Objective: find the biaxial strain in the (001) plane at which the density of GaCuI4 (I-4) reaches 4.96 g/cm³, within 0.01 g/cm³. Method: PET-OMAD-S calculations in UPET 0.3.1. Runs are available only at the following settings: 0, +0.75, +1.5 and +2.25 %.

The search starts at 0 %, which gives 5.04 g/cm³. The current value is too high. Since stretching a crystal usually lowers its density, the next run uses +1.5 %. It gives 4.96 g/cm³. The target of 4.96 g/cm³ is met within tolerance, and the search stops here.